**Biaxial strain in the (11-20) plane and the density of Al3SbAs2 (P3m1)**

For Al3SbAs2 (P3m1), which biaxial strain in the (11-20) plane gives a density of 4.04 g/cm³, within 0.01 g/cm³? Each run is a PBE calculation in VASP. Only the following settings are available: -4.5, -3, -1.5 and 0 %.

Start at 0 %. Result: 3.80 g/cm³. Because stretching a crystal usually lowers its density and the current value is too low, the next setting to try is -3 %. This yields 3.96 g/cm³. Draw a straight line through the last two results. It meets the target at roughly -4.5 %. Next run: -4.5 %, giving 4.03 g/cm³. The tolerance is met. The search stops here.